# The lattice parameter c of TiMoSnC (Pmm2) as a function of pressure

To determine the pressure that gives TiMoSnC (Pmm2) a lattice parameter c of 7.5534 Å (within 0.0005 Å), I performed calculations with SevenNet-l3i5 in SevenNet 0.13.0. The available data are limited to the settings 0, 1.5, 3 and 6 GPa.

The first run, at 0 GPa, gives 7.5579 Å.
The value so far is too high. Since pressure usually shortens the lattice parameters, I move to 1.5 GPa, which gives 7.5557 Å.
A linear estimate from the last two results places the target near 3.1 GPa. I therefore ran at 3 GPa, the closest setting available, which gives 7.5534 Å.
That is close enough to 7.5534 Å, and the search is complete.

All of the runs discussed so far appear in the table that follows, in the order in which I performed them.

| pressure (GPa) | c (Å) |
|---|---|
| 0 | 7.5579 |
| 1.5 | 7.5557 |
| 3 | 7.5534 |